We want to find the strain along [001] under uniaxial stress at which FeNi (P4/mmm) has a transverse strain of 0.792 %, give or take 0.070 %. To find it, we run PBEsol calculations in SIESTA 5.4.2. The available settings are limited to -2.4, -1.2, +1.2 and +2.4 %.

Starting at +2.4 %, the result is -0.676 %. Our current value is too low, and a crystal that is stretched in one direction usually shrinks across it. The search therefore moves to +1.2 %, which gives -0.334 %. The last two runs, joined by a straight line, put the target at roughly -2.8 %. At -2.4 %, the closest setting to that, the result is 0.806 %. The result falls within the tolerance, so the search is finished after three runs.